## The biaxial strain in the (110) plane at which RbCl (CsCl type) reaches a target density

At which biaxial strain in the (110) plane does the density of RbCl (CsCl type) come to 3.40 g/cm³, within 0.01 g/cm³? We determine this with PBEsol in VASP. Calculations are possible at -1, -0.5, 0, +0.5 and +1 % and at no intermediate or further settings.

Our first run uses −1 % and returns 3.46 g/cm³.

The value so far is too high. Since stretching a crystal usually lowers its density, the next run moves to 0 %, which gives 3.42 g/cm³.

The last two runs, joined by a straight line, point to about +0.50 %. At +0.5 %, the nearest available setting, the result is 3.40 g/cm³.

The result of 3.40 g/cm³ at +0.5 % satisfies the target, and we end the search after three runs.